Search over biaxial strain in the (0001) plane for a target mean nearest-neighbour distance of AlGaSbAs (R3m)

Calculations with PBE, performed in the unnamed code, were used to establish at which biaxial strain in the (0001) plane the mean nearest-neighbour distance of AlGaSbAs (R3m) came to 2.533 Å within a tolerance of 0.001 Å. Runs were possible only at the following settings: -0.8, 0, +0.8 and +1.6 %.

The search began at 0 %, where the result was 2.541 Å.

The current value was too high, and because stretching a crystal usually moves its atoms apart, the search turned to the side this implied. At -0.8 % the result was 2.533 Å. This met the target of 2.533 Å within the tolerance, and no further runs were made.